Calculations with r2SCAN+D4 in the unnamed plane-wave code were used to find the thickness of a film with (001) faces at which Sr2NF (Fd-3m) has an electron affinity of 1.402 eV, within 0.007 eV. Only the settings 5.3, 7.9, 10.6 and 13.2 Å can be computed.

At 13.2 Å, the first calculation gave 1.321 eV. The search began at an extreme setting. That run gave a value below the target. All remaining candidates therefore lie on one side. The next run, at 7.9 Å, gives 1.403 eV. This meets the tolerance. In total, the search required two runs.